We calculate the maximum zone-centre phonon frequency without LO shift of 10 crystals of space group R-3m one after another, with PET-OMat-S in UPET, until one lands within 20.0 cm⁻¹ of 204.6 cm⁻¹.

The volume per atom of each candidate is known from earlier calculations and appears below.

| candidate | volume per atom (Å³) |
|---|---|
| Zr3Hf2C5 | 12.841 |
| Sn2SeS | 26.364 |
| TiNbAl2Ru4 | 14.500 |
| Ga6AgAu | 19.657 |
| Ta6V7 | 15.760 |
| Zn2TeSe | 21.722 |
| InCuTe2 | 25.223 |
| Y2ScAlN4 | 12.335 |
| LaNbC2 | 14.801 |
| AgAuPb6 | 28.500 |

In crystals of space group R-3m, a larger volume per atom usually comes with a lower maximum zone-centre phonon frequency without LO shift, according to earlier results. The search relies on this.

The search begins with LaNbC2, whose maximum zone-centre phonon frequency without LO shift is 601.8 cm⁻¹.

The value is too high. Next comes InCuTe2, with a larger volume per atom of 25.223 Å³, and it gives 127.6 cm⁻¹.

A linear estimate points to a volume per atom of roughly 23.531 Å³. The closest remaining candidate is Zn2TeSe, with 21.722 Å³. It yields 156.7 cm⁻¹.

From a straight line through the last two points, the target falls at a volume per atom of about 15.959 Å³. We take Ta6V7 (15.760 Å³), the nearest one left, and get 332.2 cm⁻¹.

The last two results, joined by a straight line, call for a volume per atom near 20.095 Å³. Among the candidates left, Ga6AgAu at 19.657 Å³ comes nearest and gives 160.9 cm⁻¹.

No candidate is left to try in the range that matters. The rule guiding the search, together with the results so far, puts the volume per atom of the wanted crystal between 15.760 Å³ and 19.657 Å³. The closest value so far is 160.9 cm⁻¹, for Ga6AgAu. The search ends here.